We searched for the strain along [111] under uniaxial stress that brings the volume per atom of Be2C (antifluorite) to 6.648 Å³ within 0.006 Å³, using rSCAN in VASP 6.6.1. Runs are available only at -0.8, 0, +0.8 and +1.6 %.

The run at 0 % comes first and gives 6.686 Å³.

The current value is too high. Stretching a crystal usually gives it more volume, so −0.8 % is the next choice, and it gives 6.645 Å³. That is within tolerance, so no further run is needed. The search took two runs.